## Screening of crystals that contain zinc for a given formation energy

Among 15 crystals that contain zinc, we searched for one with a formation energy of -1.13 eV/atom to within 0.06 eV/atom. Each candidate was calculated in turn with PBE as implemented in the unnamed plane-wave code.

Earlier calculations provide the mean nearest-neighbour distance for every candidate. These values are given in the following table.

```
candidate      structure  mean nearest-neighbour distance (Å)
Zn3CdTe2Se2         Fmm2                               2.5749
ZnPbTe2           I4/mcm                               2.9033
ZrZn2AuPd4          R-3m                               2.7170
ZnSn3Te4           Pm-3m                               3.1341
Sr3Nb2ZnO9         P-3m1                               2.1477
ScZn2Ru          Heusler                               2.7218
Zn2NiPd             Pmmm                               2.5762
MgZn2Cd2S5           R3m                               2.4216
Zn3Sn2O5            Imm2                               2.0231
Zn3Cd3Te5S          Pmmm                               2.8578
ZnIn2SiO6          P-6m2                               1.9177
Mg6ZnSe7            R-3m                               2.7394
ZnSe         zinc blende                               2.4824
ScZn2SbO6          Fm-3m                               2.1346
ZnCu2PbS4            I-4                               2.3566
```

In earlier results for crystals that contain zinc, crystals whose mean nearest-neighbour distance is larger mostly have a higher formation energy. We rely on this trend when selecting candidates.

ScZn2Ru was calculated first and gave a formation energy of -0.23 eV/atom. The last result exceeded the target. We therefore moved to a smaller mean nearest-neighbour distance and calculated ZnCu2PbS4 (2.3566 Å), obtaining -0.37 eV/atom. With the result above the target, we turned to Zn3Sn2O5, whose mean nearest-neighbour distance of 2.0231 Å is smaller. It yielded -1.17 eV/atom. The search ended with Zn3Sn2O5, which gave -1.17 eV/atom and met the target of -1.13 eV/atom.